**Screening crystals of space group P2 for a set value of band gap**

Among 8 crystals of space group P2, one is sought whose band gap equals 2.332 eV to within 0.200 eV. Candidates are calculated one by one with WC in SIESTA. Prior to the calculations, each structure was relaxed using PBEsol.

The candidates and their known mean atomic masses are listed here.

| candidate | mean atomic mass (u) |
|---|---|
| SiCO4 | 17.35 |
| WMoSi4 | 65.36 |
| SiGe3O8 | 31.16 |
| HfTi2VO8 | 37.76 |
| TiSiO4 | 23.32 |
| NbVIn2O8 | 41.79 |
| SnCO4 | 32.45 |
| TaNbIn2O8 | 52.62 |

For crystals of space group P2, earlier results indicate that the band gap is mostly smaller where the mean atomic mass is higher. This serves as a guide. For the first candidate, HfTi2VO8, the calculated band gap is 0.000 eV. The value lies below the target. Next comes TiSiO4, which has a lower mean atomic mass, namely 23.32 u, and gives 3.974 eV. A linear estimate places the target at a mean atomic mass of about 29.29 u. Among those not yet calculated, SiGe3O8 comes closest with 31.16 u. It yields 2.343 eV. The search is complete. This crystal is the one that was looked for.